This protocol describes a search for the pressure at which the minimum optical phonon frequency of Al3As2P (Imm2) equals 91.6 cm⁻¹ within 0.4 cm⁻¹. All runs use PBE in VASP 6.6.1. For this question, only the settings 0, 1.5, 3 and 6 GPa are open to us in the runs.

The first run, at 0 GPa, gives 96.0 cm⁻¹. The first run used a setting at one end of the available range, and its result came out too high. Only settings on one side are left to try, so the next run uses 1.5 GPa. It gives 94.0 cm⁻¹. A straight line through the last two runs reaches the target at about 3.3 GPa. The nearest available setting is 3 GPa, which gives 91.8 cm⁻¹. That is close enough to the target, and no further run is needed.